Problem: which of 14 crystals of space group Pmm2 has a maximum zone-centre phonon frequency without LO shift of 883.15 cm⁻¹, to within 20.00 cm⁻¹? We calculate the maximum zone-centre phonon frequency without LO shift with PET-OMat-S in UPET 0.3.1, one candidate at a time. As a guide we use the mean atomic mass, known for all candidates and listed below.

| candidate | mean atomic mass (u) |
|---|---|
| Ta2NbVN4 | 70 |
| Sr2NbInS6 | 58 |
| GaAuAsP | 93 |
| Cu4Ag3Rh | 85 |
| MnFe2Ni3Pd2 | 69 |
| ZrTi3Si4 | 43 |
| Al5Ag2IrRu | 72 |
| HfW3C2N2 | 98 |
| ZrWO5 | 51 |
| Al2Cd3Pd3 | 89 |
| TiTa2NbN4 | 70 |
| Ag5AuSn2 | 122 |
| FeCuAuPt | 128 |
| Zr2TiTaSi4 | 65 |

Previous results for crystals of space group Pmm2 indicate that the maximum zone-centre phonon frequency without LO shift is mostly lower when the mean atomic mass is higher. That helps us choose among the candidates.

We start with HfW3C2N2 and obtain 706.14 cm⁻¹. The result is below target, so Al5Ag2IrRu, with a lower mean atomic mass of 72 u, is next. It gives 382.44 cm⁻¹. The result for Al5Ag2IrRu moved away from the target, against the rule of thumb. So the mean atomic mass is not all that counts, and we continue the search. With the value too low, the next choice is ZrWO5, which has a lower mean atomic mass of 51 u and gives 873.02 cm⁻¹. The search ends here, since this is the crystal we wanted.